### Crystals that contain ruthenium screened for maximum atomic spin moment

We look for a maximum atomic spin moment of 2.1 μB, within 0.1 μB, among 9 crystals that contain ruthenium. Each candidate gets its own r2SCAN calculation in VASP. The geometries used here were relaxed with PBEsol first.

The density of states near the Fermi level of every candidate has been calculated before. These values appear in the table.

| candidate | structure | DOS within 0.2 eV of the Fermi level (states/eV per atom) |
|---|---|---|
| TiCoNiRu | F-43m | 0.40 |
| CoRu | Cmmm | 1.04 |
| AlRu3 | Fm-3m | 0.89 |
| RuSnPb2O6 | I4/m | 0.36 |
| FeRuTeC | Pmn2_1 | 0.61 |
| Al3CoPtRu | P4mm | 0.29 |
| NiIrRuGe | P4mm | 0.53 |
| SrCaRu2O6 | Imm2 | 0.28 |
| SrRuO3 | Imma | 0.24 |

Among crystals that contain ruthenium, those with a higher density of states near the Fermi level mostly have a larger maximum atomic spin moment. We use this trend to choose the next candidate.

The first candidate is AlRu3. Its maximum atomic spin moment comes out at 1.6 μB.

The result is below the target, so we pick a crystal with a higher density of states near the Fermi level. This is CoRu, with 1.04 states/eV per atom. It yields 2.1 μB.

This crystal meets the target. No further candidates are needed.